This search targets a density of states near the Fermi level of 0.767 states/eV per atom, within 0.004 states/eV per atom, for CoCu2Ag (P3m1), varying the share of Co replaced by Ni. All runs use LDA in SIESTA 5.4.2. The crystal structures had been relaxed beforehand with r2SCAN. Calculations are available only at the following settings: 0, 25, 50, 75 and 100 %.

Run 1 is made at 75 % and gives 0.727 states/eV per atom. The result falls short of the target. To establish the direction, a second run is made at 50 %. It gives 0.758 states/eV per atom. Not far enough yet, though in the right direction. At 0 %, further along, the result is 0.784 states/eV per atom. A straight line through the last two runs reaches the target at about 33 %. The nearest available setting is 25 %, which gives 0.779 states/eV per atom. The target of 0.767 states/eV per atom falls between the results for 25 % and 50 %, which are neighbouring settings. Both results miss it by more than the tolerance. The nearest is 50 %, which gives 0.758 states/eV per atom. On a straight line between the two, the target corresponds to roughly 39 %.